At which strain along a shortest lattice vector under uniaxial stress does the band gap of Mo2SeS3 (single layer) come to 2.258 eV, within 0.005 eV? Calculations with HSE06@PBE in GPAW are used to answer this. All structures were relaxed with PBEsol before these calculations. Calculations are available only at the following settings: -1.6, -0.8, 0, +0.8 and +1.6 %.

Run 1 is made at +1.6 % and gives 2.168 eV. The first run used the extreme setting at one end of the available range, and its value was already too low. Only settings on one side of it could therefore raise the value, and the next run used +0.8 %, which gave 2.207 eV. The linear estimate from the last two runs is about -0.25 %. The run is made at 0 %, the nearest available setting, and gives 2.242 eV. Moving further in the same direction, the next run at -0.8 % gives 2.267 eV, since the last step was not sufficient. The target of 2.258 eV falls between the results for -0.8 % and 0 %, which are neighbouring settings. Both results miss it by more than the tolerance. The nearest is -0.8 %, which gives 2.267 eV. On a straight line between the two, the target corresponds to roughly -0.51 %.